The question is which share of Co replaced by Ni brings the mean nearest-neighbour distance of CoCu2Ag (P3m1) to 2.5547 Å, within 0.0004 Å. Calculations with PET-OMat-S in UPET answer it. Runs are possible only at 0, 25, 50, 75 and 100 %.

The first run, at 100 %, gives 2.5493 Å.

The first setting lay at the edge of the range. The resulting value was too low. The search could only continue in one direction. It continued with 75 %. The value there is 2.5536 Å.

The result moved toward the target but did not reach it. A further step, to 50 %, gives 2.5545 Å.

This is within the tolerance. The search ends.